Target in-plane stress for AlBSb2 (R3m): search over biaxial strain in the (0001) plane

The biaxial strain in the (0001) plane is sought at which AlBSb2 (R3m) has an in-plane stress of 0.8 GPa, to within 0.1 GPa. The in-plane stress is calculated with MACE-MPA-0 using MACE. Calculations are available only at the following settings: -1, -0.5, +0.5 and +1 %.

At -0.5 %, the first run yields -0.4 GPa.

It is known that more stretching needs more tensile stress. As the value was too low, the search moved to +1 %, and the result was 0.8 GPa. This meets the target within the tolerance. In total, two runs were needed.